Calculations with PBEsol in VASP were run to find the strain along [100] under uniaxial stress that brings the minimum optical phonon frequency of YScN2 (C2/m) to 100.0 cm⁻¹, within 0.7 cm⁻¹. For this search, the permitted settings are -0.8, 0, +0.8 and +1.6 % and no others.

With the first setting, +1.6 %, the value is 114.3 cm⁻¹. A value that is too high, from a first run at an extreme setting, leaves settings on one side only. Next in line was 0 %, which gave 106.1 cm⁻¹. According to a straight line through the last two runs, about -1.19 % should meet the target. The run at -0.8 %, the closest setting, gives 99.7 cm⁻¹. Since the result falls within the tolerance of the target, the search ends.